Search over the strain along [0001] under uniaxial stress for CoNiGe4 (R-3m), target uniaxial stress 0.69 GPa, tolerance 0.10 GPa. Method LDA, program CP2K. Available settings for the runs: -1, -0.5, +0.5 and +1 %. No other values can be run.

At -1 % the first run gives -1.41 GPa. Value too low at this point. Because more stretching needs more tensile stress, the correction points toward -0.5 %. Run at -0.5 %: -0.68 GPa. A linear estimate gives about +0.44 %. Run at +0.5 %, nearest possible: 0.64 GPa. The target was 0.69 GPa, and this result is within tolerance. Done.